Search over 11 crystals that contain gallium for a formation energy of -0.230 eV/atom, within 0.050 eV/atom. Method: LDA. Program: SIESTA 5.4.2. One candidate per run.

The mean nearest-neighbour distance of each candidate is known from earlier calculations. The table lists them.

| candidate | structure | mean nearest-neighbour distance (Å) |
|---|---|---|
| GaIn5N6 | Cm | 2.061 |
| ScGaN2 | P-4m2 | 1.994 |
| GaBN2 | P3m1 | 1.647 |
| Ga6Sb2As3P | Cm | 2.564 |
| Ga4PN3 | P-6m2 | 1.963 |
| Al3Ga2InN6 | Pm | 1.902 |
| Ga5Sb2As2P | R3m | 2.466 |
| Ga2InN3 | C2/m | 2.122 |
| GaInSbAs | P3m1 | 2.599 |
| Al2GaIn5As2P6 | Cm | 2.452 |
| Ga3In2As5 | C2 | 2.482 |

The choice follows a trend seen in earlier results for crystals that contain gallium. There, a larger mean nearest-neighbour distance mostly means a higher formation energy.

First candidate: GaInSbAs, with -0.087 eV/atom. Too high, so the search moves to a smaller mean nearest-neighbour distance. Ga5Sb2As2P has 2.466 Å and gives -0.212 eV/atom. This is the one that was looked for, with the target of -0.230 eV/atom met.